### Which biaxial strain in the (11-20) plane gives MoSe2 (P6_3/mmc) the median optical transition energy I want

I wanted the biaxial strain in the (11-20) plane at which MoSe2 (P6_3/mmc) has a median optical transition energy of 3.599 eV, to within 0.004 eV. To find it, I ran LDA in Elk. Before these calculations, the structures had been relaxed with HSE06+D3. Runs are possible at 0, +0.8, +1.6 and +2.4 % and at no other settings.

I began with 0 % and got 3.654 eV.

The next run uses +1.6 % and gives 3.597 eV. I chose it because the first run, made at the extreme setting, gave a result that was too high, so only settings on one side were left. This lies within the tolerance, which ends the search after two runs.